## Matching a desired Young's modulus across crystals that contain rubidium

To find which of 11 crystals that contain rubidium reaches a Young's modulus of 15.8 GPa within 0.6 GPa, the candidates are calculated one after another with UPET 0.3.1 at the PET-MAD-S 1.6 level. As a starting point, the volume per atom of every candidate is available from earlier calculations, and these values are given in the following table.

| candidate | structure | volume per atom (Å³) |
|---|---|---|
| CsRbZrF6 | P3m1 | 18.469 |
| CsRbInAgI6 | F-43m | 41.279 |
| RbPbIBrCl | Pmmm | 42.386 |
| CsRbBr2 | R-3m | 45.154 |
| CsRbCl2 | R-3m | 39.302 |
| Rb2AgBiCl6 | P4/mmm | 32.019 |
| CsRbF2 | R-3m | 24.639 |
| Rb3KBi8 | P-4m2 | 36.863 |
| Rb2LiBiCl6 | P4/mmm | 30.497 |
| Rb2KBi | F-43m | 42.790 |
| Rb2CaZnBr6 | Fm-3m | 32.355 |

For crystals that contain rubidium, earlier results show that the volume per atom and the Young's modulus mostly move in opposite directions, with a larger volume per atom usually coinciding with a lower Young's modulus, and the search made use of this.

Beginning with Rb2AgBiCl6, one obtains a Young's modulus of 22.4 GPa. As the result exceeds the target, the search turns to a crystal with a larger volume per atom, namely CsRbCl2 (39.302 Å³), and obtains 20.4 GPa. Too high a result leads next to CsRbBr2, whose volume per atom of 45.154 Å³ is larger, and the calculation gives 16.2 GPa. This crystal is therefore the one that was sought, and the search ended there.